## Finding the strain along [0001] under uniaxial stress that gives Al4C3 (R-3m) the wanted volume per atom

The goal is a volume per atom of 11.280 Å³, within 0.010 Å³, for Al4C3 (R-3m). The setting to adjust is the strain along [0001] under uniaxial stress, and each run uses LDA in VASP 6.6.1. For this exercise, the available settings are limited to 0, +0.8, +1.6 and +2.4 %.

We start at +1.6 % and obtain 11.417 Å³.

So far the result is too high, and it is known that stretching a crystal usually gives it more volume. The search therefore continues with +0.8 % and obtains 11.347 Å³.

From a linear estimate based on the last two runs, the target lies near +0.03 %. The closest setting we can use is 0 %, giving 11.278 Å³.

At 0 %, with 11.278 Å³, the target of 11.280 Å³ is met. The search took three runs.